Let's find, for SiC (zinc blende), the thickness of a hydrogen-capped film with (110) faces at which the ionisation energy is 5.268 eV, allowing 0.004 eV either way. The calculations are done with rVV10 in Quantum ESPRESSO 7.5. For the structures, we used ones already relaxed with PBEsol, a separate method from the one used here. The runs available to us cover 6.2, 9.2, 12.3 and 15.4 Å, and nothing in between.

At 12.3 Å, the first calculation comes out at 5.251 eV. Too low, then. With a single point there's no telling which direction helps, so we try 9.2 Å and get 5.268 eV. Close enough to 5.268 eV, and the search ends after two runs.